This section looks for a volume per atom of 31.65 Å³ among 11 crystals that contain molybdenum, with a tolerance of 0.60 Å³. Calculations use PBE in the unnamed code and are done one by one.

For each candidate, the mean atomic mass is known in advance. The values are:

| candidate | structure | mean atomic mass (u) |
|---|---|---|
| CsMo4Pb | F-43m | 120.65 |
| MoP | P-6m2 | 63.46 |
| MoTe2 | CdI2 type | 117.05 |
| WMo4 | I4/m | 113.53 |
| WMoGe4 | P4/mmm | 95.05 |
| Mo2Sn | P6/mmm | 103.54 |
| BeMo | P6_3mc | 52.48 |
| Zr2Mo | antifluorite | 92.80 |
| MoH3 | P-6m2 | 24.74 |
| CsMoPb4 | P6/mmm | 176.28 |
| W2MoGe6 | I4/mmm | 99.93 |

Among crystals that contain molybdenum, earlier results link a higher mean atomic mass to a larger volume per atom in most cases. We use this to choose. The first candidate is CsMo4Pb. Its volume per atom comes out at 20.69 Å³. Too low. Next is CsMoPb4, whose mean atomic mass is higher at 176.28 u. The result is 31.91 Å³. With 31.91 Å³, CsMoPb4 meets the target of 31.65 Å³. This took two runs.